Using GPAW with PBEsol, we search for the strain along [100] under uniaxial stress at which the maximum atomic spin moment of MnCu2Sn (Ama2) equals 2.58 μB to within 0.01 μB. Only the following settings can be computed: 0, +0.5, +1 and +1.5 %.

Our starting point is 0 %. There the result is 2.49 μB. Since the first run sat at an extreme setting and gave too low a value, only one direction is left to search. The next run used +1 %. It gave 2.54 μB. By a linear estimate through the last two runs, the target lies near +1.80 %. The run at +1.5 %, the nearest available setting, gives 2.58 μB. That lies close enough to the target of 2.58 μB, and the search is complete after three runs.